The aim here is to find the strain along [0001] under uniaxial stress at which the transverse strain of Mn2TeS (R-3m) reaches −0.3 %, within 0.1 %. Calculations with PBEsol in VASP provide the answer. Runs are available at -2.4, -1.2, +1.2 and +2.4 % and at no other settings.

To begin with, a run at −1.2 % gives 0.3 %. It is known that a crystal that is stretched in one direction usually shrinks across it. Since the value found so far is too high, the search shifts accordingly to +1.2 %, where the result is −0.2 %. With that, the target of −0.3 % is met within the tolerance, and two runs turned out to be enough.